This entry finds the strain along [100] under uniaxial stress at which the band gap of Si3SnO8 (Immm) reaches 3.68 eV, within 0.01 eV. Calculations with PBEsol in VASP supply each value. Runs are possible at -2.25, -1.5, -0.75 and 0 % only.

At 0 %, the first calculation gives 3.52 eV. The first result, from a setting at the end of the range, lies below the target. The remaining settings all lie on one side, and the search picks -1.5 % from them. This run returns 3.68 eV. The value falls within the tolerance of the target, which ends the search.